For TiMoTe2S2 (P-6m2), an in-plane stress of 1.25 GPa is wanted, with a tolerance of 0.30 GPa. The biaxial strain in the (0001) plane is changed from run to run, and the in-plane stress is calculated each time with LDA in CP2K. Calculations can be run only at the following settings: -1.5, -0.75, +0.75 and +1.5 %.

The search is started at +1.5 %, where 2.47 GPa is obtained.

A value that is too high has been obtained. As more stretching needs more tensile stress, the next run is made at −0.75 %. This run yields −1.34 GPa.

A linear estimate from the last two runs puts the target at about +0.78 %. Since the nearest setting that can be used is +0.75 %, the next run is made there. It gives 1.21 GPa.

This is within the tolerance, so the search is complete.